Question: which shear strain between [110] and [001] gives TiO2 (P4_2/mnm) an effective hole mass of 3.65 mₑ, to within 0.03 mₑ? Runs with VASP at the AM05 level settle it. We can run at 0, +1.8, +3.6 and +5.4 % and at no other setting.

Starting at 0 %, we obtain 3.57 mₑ. With the first run at an extreme setting and its value too low, the search can only continue to one side. +3.6 % gives 3.94 mₑ. As the target falls between the results for 0 % and +3.6 %, the run at +1.8 % is next, with 3.64 mₑ. That matches 3.65 mₑ within tolerance, so the search stops here, after three runs. By interpolation, the value 3.65 mₑ itself lies at about +1.86 %.